Tuning the maximum zone-centre phonon frequency without LO shift of GaBP2 (P3m1) by varying the biaxial strain in the (0001) plane

For GaBP2 (P3m1), which biaxial strain in the (0001) plane gives a maximum zone-centre phonon frequency without LO shift of 701.82 cm⁻¹, to within 0.50 cm⁻¹? Calculations with PBEsol, run in ABINIT, will tell us. The set of available settings is limited to -1, 0, +1 and +2 %.

Starting at -1 %, we obtain 710.87 cm⁻¹.

At the extreme setting the value is too high. With no setting further out to try, the search has to continue on the opposite side, and 0 % is the next candidate. Its result is 707.34 cm⁻¹.

A straight line through the last two runs reaches the target at about +1.6 %. The nearest available setting is +2 %, which gives 701.49 cm⁻¹.

This meets the target: at +2 %, the result is 701.49 cm⁻¹. The search took three runs.